Which share of Ni replaced by Co gives Ni2SiGe (P2_1/m) the wanted distance to the site's neighbours

I looked for the share of Ni replaced by Co that brings the distance to the site's neighbours of Ni2SiGe (P2_1/m) to 2.5401 Å, within 0.0008 Å, using SevenNet-l3i5 in SevenNet and trying one setting after another. I should add that I can only run the calculations at 0, 6.25, 12.5 and 25 % and at nothing in between.

My starting point was 6.25 %, and the result there was 2.5254 Å.

The value was too low. A single run says nothing about the direction, so the second run went to 12.5 %, where the result was 2.5248 Å.

The change went the wrong way, so I turned around and ran 0 %. That gave 2.5398 Å.

Since this lies within the tolerance, the search was complete after three runs.